# CsCl (CsCl type): thickness of a film with (110) faces required for a target electron affinity

The question is at which thickness of a film with (110) faces the electron affinity of CsCl (CsCl type) reaches 0.834 eV, within 0.005 eV. Calculations with WC in PySCF answer it. The geometries come from an earlier relaxation with PBEsol. No settings other than 8.6, 11.5, 14.4 and 17.3 Å were accessible to the calculations.

A first calculation at 11.5 Å gives 0.844 eV. Since the value is too high and one run leaves the direction open, the next run is at 14.4 Å, giving 0.832 eV. This is close enough to the target, and two runs suffice.